## Finding the pressure that gives OsAsP (Pmn2_1) a chosen mean nearest-neighbour distance

Goal: a mean nearest-neighbour distance of 2.325 Å for OsAsP (Pmn2_1), within 0.002 Å, by choosing the pressure. Method: PBEsol, run in GPAW 26.7.0. Runs are available only at 0, 2, 4, 6 and 8 GPa.

The first run, at 0 GPa, gives 2.341 Å.

At this point the value is too high. A known fact helps here: pressure usually brings the atoms closer together. It points the search toward 2 GPa. The value for 2 GPa is 2.333 Å.

By a linear estimate, the target lies at about 4.0 GPa. The nearest setting available is 4 GPa, which yields 2.325 Å.

This meets the target within the tolerance. The search took three runs.